The goal is a volume per atom of 15.780 Å³ for W3Mo2 (Fmmm), within 0.009 Å³. The setting varied is the strain along [001] under uniaxial stress. Calculations use r2SCAN in VASP 6.6.1. Calculations are restricted to the settings -1.5, -0.75, 0, +0.75 and +1.5 %.

At 0 %, the first run gives 15.866 Å³. The value so far is too high. Since stretching a crystal usually gives it more volume, the next setting is taken from the side this points to. That setting is -1.5 %. It gives 15.774 Å³. The result matches the target of 15.780 Å³ within the tolerance. No further runs are needed.